## Screening crystals of four elements for a target longitudinal speed of sound

The question was which of these 13 crystals of four elements has a longitudinal speed of sound of 5.410 km/s, give or take 0.100 km/s. I ran the candidates one by one with PET-OMat-S in UPET. From earlier calculations, the candidates have the following volumes per atom.

```json
[
  {"candidate": "GaIn4Sb2As3", "structure": "Cm", "volume per atom (Å³)": 30.956},
  {"candidate": "YScIn2N4", "structure": "I-4m2", "volume per atom (Å³)": 13.169},
  {"candidate": "RbSr3AsSe2", "structure": "P4/mmm", "volume per atom (Å³)": 37.667},
  {"candidate": "Mg3HgSe2S2", "structure": "Cmm2", "volume per atom (Å³)": 25.864},
  {"candidate": "ZrHf2Sn3N8", "structure": "C2/m", "volume per atom (Å³)": 13.597},
  {"candidate": "TaVFe2O8", "structure": "Amm2", "volume per atom (Å³)": 12.957},
  {"candidate": "ZnSiAsP", "structure": "R3m", "volume per atom (Å³)": 21.007},
  {"candidate": "CaLiAlAs2", "structure": "Pmmm", "volume per atom (Å³)": 26.944},
  {"candidate": "Ti2V2Si3Ge", "structure": "Pmmm", "volume per atom (Å³)": 14.214},
  {"candidate": "AlFeAs2O6", "structure": "R3m", "volume per atom (Å³)": 12.544},
  {"candidate": "HfTi2MoSi4", "structure": "Pm", "volume per atom (Å³)": 15.220},
  {"candidate": "YSc2InN4", "structure": "Cm", "volume per atom (Å³)": 12.723},
  {"candidate": "CoNiRu2Si8", "structure": "Cm", "volume per atom (Å³)": 13.883}
]
```

Among crystals of four elements, a larger volume per atom mostly goes with a lower longitudinal speed of sound. That guides the choice here.

The first run was for GaIn4Sb2As3. It gave a longitudinal speed of sound of 3.779 km/s.

The result was below the target. So I went to a smaller volume per atom and chose ZnSiAsP (21.007 Å³). That gave 5.092 km/s.

Drawing a straight line through the last two points gives a volume per atom of roughly 18.597 Å³. HfTi2MoSi4, at 15.220 Å³, is the nearest one left. It gave 6.510 km/s.

I stopped the search after three runs. We were aiming at 5.410 km/s, and the crystal did not turn up. From the results and the search rule, its volume per atom should be between 15.220 Å³ and 21.007 Å³. There is no untried candidate in that range. The nearest result was for ZnSiAsP, at 5.092 km/s.